It is to be determined at which biaxial strain in the (001) plane a volume per atom of 11.54 Å³ ± 0.02 Å³ is obtained for ZnAl2SnN4 (Pm). LDA calculations are run in SIESTA 5.4.2 for this. Runs can be performed at the following settings only: -1, 0, +1 and +2 %.

A starting run at 0 % yields 11.69 Å³.

Because stretching a crystal usually gives it more volume, a value that is too high indicates on which side the next setting should lie. The setting −1 % was taken and yielded 11.55 Å³.

The result lies close enough to the target, and no further runs are needed. In total, two runs were made.